The volume per atom of SiC (R3m) depends on the strain along [1-100] under uniaxial stress. We seek the setting that gives 10.384 Å³, within 0.010 Å³, using calculations with r2SCAN in the unnamed code. Runs may be carried out at -1.5, -0.75, 0, +0.75 and +1.5 %, and at no other settings.

The calculation at −0.75 %, our starting point, gives 10.276 Å³. As the value found so far is too low and stretching a crystal usually gives it more volume, the search continues with +0.75 %. The result at this setting is 10.389 Å³.

The result therefore meets the target within the tolerance. In total, two runs were needed. By interpolation between the runs, a value of precisely 10.384 Å³ would be expected at about +0.684 %.